We sought, among 12 crystals that contain barium, one with a formation energy of -1.961 eV/atom, within 0.100 eV/atom. The formation energy was calculated for one candidate at a time, using r2SCAN in VASP.

As a starting point, the following table gives the mean nearest-neighbour distance of each candidate from earlier calculations.

```
candidate              mean nearest-neighbour distance (Å)
BaSrGe (half-Heusler)                                3.405
Ba2RuSnO6 (Fm-3m)                                    2.197
BaPtSi (P2_13)                                       2.633
Ba2HfTiO6 (Fm-3m)                                    2.180
BaZn2AsP (P4mm)                                      2.609
Ba2SrZr2SnO9 (Cmmm)                                  2.236
BaGaBO4 (Pnma)                                       1.682
Ba3Ti2SnO9 (Amm2)                                    2.110
BaAu2 (P6/mmm)                                       3.033
Ba2BiSbO6 (C2/m)                                     2.180
BaPbS2 (P2_1/c)                                      2.854
Ba2PbBiO6 (C2/m)                                     2.288
```

For crystals that contain barium, earlier results indicate that the formation energy is mostly higher where the mean nearest-neighbour distance is larger. This served as a guide in the search.

1. We began with BaGaBO4, whose formation energy comes out as -2.672 eV/atom.
2. With the value below the target, we turned to Ba3Ti2SnO9, whose mean nearest-neighbour distance is larger at 2.110 Å, giving -3.136 eV/atom.
3. For Ba3Ti2SnO9, the value departs from the target despite the rule of thumb, showing that the mean nearest-neighbour distance is not all that matters. We proceeded with the search. Next, BaPtSi was chosen for its larger mean nearest-neighbour distance of 2.633 Å, since the previous value was too low. It yields -1.083 eV/atom.
4. From the last two results, a straight line meets the target at a mean nearest-neighbour distance of roughly 2.409 Å. Among those left, Ba2PbBiO6 is nearest with 2.288 Å, and its result is -2.001 eV/atom.

This crystal is therefore the one sought, and the search ended after four runs.